Finding the thickness of a film with (11-20) faces that gives ZnHgSe2 (R3m) a wanted band gap

At which thickness of a film with (11-20) faces does the band gap of ZnHgSe2 (R3m) reach 1.09 eV, within 0.04 eV? This is answered with PBEsol calculations in VASP 6.6.1. Only the following settings can be run: 4.1, 6.2, 8.3 and 10.4 Å.

Starting at 10.4 Å, the value comes out as 0.86 eV. First run: extreme setting, value too low. Only the settings on one side remain, so 8.3 Å comes next. Result: 1.07 eV. Since this lies within the tolerance, the setting is accepted and the search ends.